# Matching a chosen effective electron mass within crystals that contain cadmium

One at a time, 13 crystals that contain cadmium are calculated with r2SCAN in GPAW 26.7.0 until one has an effective electron mass of 0.286 mₑ, within 0.009 mₑ.

From earlier calculations, the candidates have the following values of band gap.

<table>
<tr><th>candidate</th><th>structure</th><th>band gap (eV)</th></tr>
<tr><td>Mg4Cd4Te5Se3</td><td>Pm</td><td>1.650</td></tr>
<tr><td>Cd3TeSeS</td><td>Imm2</td><td>0.937</td></tr>
<tr><td>Na2CdSiS4</td><td>I-42m</td><td>2.308</td></tr>
<tr><td>MgCd2HgS4</td><td>P3m1</td><td>1.228</td></tr>
<tr><td>CdSiO3</td><td>Cm</td><td>0.351</td></tr>
<tr><td>Zn3CdTeSe3</td><td>R3m</td><td>1.314</td></tr>
<tr><td>Mg2Zn5CdO8</td><td>Cm</td><td>1.329</td></tr>
<tr><td>Ga2CdSiAs4</td><td>I-42m</td><td>0.797</td></tr>
<tr><td>MgHfCdGeO6</td><td>R3</td><td>3.692</td></tr>
<tr><td>Mg2ZnCdSe4</td><td>Cm</td><td>1.997</td></tr>
<tr><td>CdSe</td><td>zinc blende</td><td>1.024</td></tr>
<tr><td>BeCdSeS</td><td>P3m1</td><td>1.562</td></tr>
<tr><td>ZnCd2Br4F2</td><td>P4/mmm</td><td>2.054</td></tr>
</table>

Earlier results suggest a rule for crystals that contain cadmium. Those with a larger band gap mostly show a larger effective electron mass, and the next candidate is picked accordingly. For BeCdSeS, the first candidate, the effective electron mass is 0.193 mₑ. Below the target, so the search moves to a larger band gap. Na2CdSiS4, with 2.308 eV, gives 0.280 mₑ. This is the crystal that was looked for, so the search ends here.